Finding the pressure that gives Ga3B2Sb2P3 (R3m) the wanted volume per atom

Using PET-OMAD-S in UPET, we search for the pressure that gives Ga3B2Sb2P3 (R3m) a volume per atom of 18.677 Å³, within 0.070 Å³. The settings available for the runs were 0, 2, 4 and 8 GPa, and no others.

We start at 8 GPa, which gives 17.669 Å³.

The value so far is too low. Since pressure lowers the volume per atom, the next setting should lie on the side that corrects this, so we try 4 GPa, which gives 18.342 Å³.

Drawing a straight line through the last two results, we expect the target at about 2.0 GPa. The nearest setting we can use is 2 GPa. It gives 18.726 Å³.

The result is within the tolerance, so the search is complete after three runs in total.